Which of 10 crystals of space group Imm2 that contain nitrogen has a Young's modulus of 237.1 GPa, within 10.0 GPa? We calculate the Young's modulus for one candidate at a time with MACE-MPA-0 in MACE. The table below collects the volume per atom of the candidates from earlier calculations.

| candidate | volume per atom (Å³) |
|---|---|
| NbMoN2 | 10.458 |
| HfTiNbN3 | 10.818 |
| Hf3Sn3N8 | 13.350 |
| Hf3MoN2 | 14.777 |
| Ti3MoN2 | 12.545 |
| Zr3MoN2 | 15.269 |
| TiTaN2 | 10.344 |
| Ga5P3N2 | 16.816 |
| AlGa2As2N | 18.544 |
| TaCrN2 | 9.735 |

Earlier results for crystals of space group Imm2 that contain nitrogen show that those with a larger volume per atom mostly have a lower Young's modulus. This guides the choice of the next candidate.

The first candidate is AlGa2As2N, with a Young's modulus of 94.7 GPa. Too low, so we turn to Hf3MoN2, whose volume per atom of 14.777 Å³ is smaller. It gives 215.6 GPa. The last two results suggest, by a linear estimate, a volume per atom of about 14.107 Å³, so the next candidate is Hf3Sn3N8 (13.350 Å³). Its result is 189.5 GPa. Contrary to the rule of thumb, Hf3Sn3N8 lands further from the target, which shows that the volume per atom is not the only factor. We continue. Since the value is too low, the next choice is Ti3MoN2, with a smaller volume per atom of 12.545 Å³. The calculation returns 233.4 GPa. The search therefore ends with this crystal as the one sought.